For RuAsP (Pmn2_1), the strain along [001] under uniaxial stress is varied until the band gap lies within 0.007 eV of 0.410 eV. The band gap at each setting is calculated with PBE in VASP 6.6.1. Runs are available only at -2.25, -1.5, -0.75 and 0 %.

A first calculation at -0.75 % yields 0.472 eV.
Above target. A second point at -2.25 % is needed to see the direction and gives 0.342 eV.
A straight line through the last two runs reaches the target at about -1.47 %. The nearest available setting, -1.5 %, gives 0.407 eV.
This is within the tolerance, and the search ends.

For reference, the runs are listed below in the order performed.

\begin{tabular}{lr}
\hline
strain (\%) & band gap (eV) \\
\hline
-0.75 & 0.472 \\
-2.25 & 0.342 \\
-1.5 & 0.407 \\
\hline
\end{tabular}